Out of 13 crystals that contain nitrogen, which one has a band gap of 1.26 eV (within 0.10 eV)? To find out, we calculated the band gap for the candidates one after the other, using HSE03 in the unnamed plane-wave code. We did not relax the structures in this step. They had already been relaxed with PBEsol.

The known mean atomic mass values of the candidates are these:

```
candidate    structure  mean atomic mass (u)
B3PC6N2             P1                  13.6
Sc4BN5            C2/m                  26.1
Sc2AlInN4         R-3m                  36.0
HfCrCN            P3m1                  64.1
GaInAsN            R3m                  68.4
Si3Ge3N8            C2                  29.6
ScInN2          P4/nmm                  46.9
Hg3BN3          P4/mmm                  93.5
ZrHfCr2C2N2       P3m1                  53.2
Al3InN4         I4/mmm                  31.5
Al4GaP7N12        P3m1                  23.4
TaCrN2              Cm                  65.2
Sc5GaN6          P-62m                  31.5
```

Among crystals that contain nitrogen, earlier results show that a smaller band gap is mostly found where the mean atomic mass is higher. This guided our choice.

First we calculated Al3InN4: 3.33 eV.

This is too high, so next we tried a crystal with a higher mean atomic mass: HfCrCN, whose mean atomic mass is 64.1 u. It gives 0.00 eV.

A linear estimate based on the last two results gives a mean atomic mass of about 51.8 u. Of the remaining crystals, ZrHfCr2C2N2 is closest at 53.2 u, and its result is 0.00 eV.

The result is too low. Sc2AlInN4, with a mean atomic mass of 36.0 u, is a candidate with a lower mean atomic mass, and it gives 2.37 eV.

Drawing a straight line through the two latest results, we expect the target near a mean atomic mass of 44.1 u. The closest remaining candidate is ScInN2 at 46.9 u, which gives 1.31 eV.

This crystal fits the target of 1.26 eV, and the search ends after five runs.